### Tuning the minimum direct gap of Ga2O3 (Ia-3) by pressure

This brief looks for the pressure at which Ga2O3 (Ia-3) has a minimum direct gap of 2.53 eV, to within 0.04 eV. The calculations use PBE and are run with VASP. For reference, the available settings are 0, 5, 10 and 20 GPa, and no others.

Starting at 0 GPa, the calculation gives 2.30 eV. Since the first run already used the outermost setting and fell short, only one side of the range is left to try. With 10 GPa, the value comes out at 2.71 eV. From the last two runs, a linear estimate gives roughly 5.6 GPa. The next run is at 5 GPa, the nearest available setting, with a result of 2.52 eV. The value is now close enough to 2.53 eV, and the search ends after three runs.